Finding a target maximum zone-centre phonon frequency without LO shift among crystals of three elements

This page records a search among 14 crystals of three elements for a maximum zone-centre phonon frequency without LO shift of 674.5 cm⁻¹, within 20.0 cm⁻¹. Each candidate is calculated in turn with MACE-MPA-0+D3(BJ) in MACE.

Values of bulk modulus, known for each candidate from previous calculations, are summarised in the following table.

| candidate | bulk modulus (GPa) |
|---|---|
| Ga3TeSe2 (Cm) | 34.04 |
| TaSbO4 (Cmmm) | 157.55 |
| AlInO3 (R32) | 194.36 |
| Sn5SeS9 (P3m1) | 40.56 |
| Bi3SbSe6 (R-3m) | 36.66 |
| Al2TeSe (P-6m2) | 27.80 |
| Hf2Se3S (P3m1) | 33.84 |
| Sb4Te3S3 (P2/m) | 30.49 |
| W3MoTe8 (Pmm2) | 45.48 |
| BaSnO3 (cubic perovskite) | 140.47 |
| ScAlO3 (R3c) | 183.14 |
| CdSnO3 (R32) | 146.64 |
| MgZn5O6 (Cm) | 138.82 |
| Cu2ICl (P4mm) | 29.76 |

Previous calculations on crystals of three elements mostly show a higher maximum zone-centre phonon frequency without LO shift for those with a higher bulk modulus. The search was guided accordingly. First, CdSnO3 is tried, giving 618.3 cm⁻¹. Too low a value is found, so the search moves to a higher bulk modulus. For TaSbO4, with 157.55 GPa, 685.1 cm⁻¹ is obtained. The target of 674.5 cm⁻¹ is met within the tolerance, so this crystal is the one that was looked for.